**Finding the biaxial strain in the (001) plane that gives Y6ScInN8 (P2/m) its wanted mean nearest-neighbour distance**

The aim is to find the biaxial strain in the (001) plane at which Y6ScInN8 (P2/m) attains a mean nearest-neighbour distance of 2.401 Å, to within 0.001 Å. Calculations with PBE in Quantum ESPRESSO 7.5 provide the answer. Only the settings -0.5, 0, +0.5 and +1 % enter the calculations, so the answer must come from among them.

The search starts at 0 %, where the result is 2.395 Å.

The value so far is too low. Since stretching a crystal usually moves its atoms apart, the search moves to +0.5 %, which gives 2.401 Å. This is within the tolerance of the target value, so the search ends.